Calculations with G0W0@PBE in VASP were used to find the biaxial strain in the (11-20) plane that brings the minimum direct gap of BN (wurtzite) to 10.297 eV within 0.002 eV. Atomic positions and cell parameters were taken from earlier relaxations with PBEsol. Within this data set, the setting takes the values -1.6, -0.8, 0, +0.8 and +1.6 % only.

Starting at 0 %, the calculation gives 10.243 eV. Since the result falls short of the target and one run does not indicate the direction, a second calculation was made at +0.8 %. It yields 10.186 eV. Drawing a straight line through the last two points places the target at about -0.76 %. The run at -0.8 %, the nearest available setting, gives 10.296 eV. The deviation from the target of 10.297 eV is within the tolerance, and the search ends after three runs.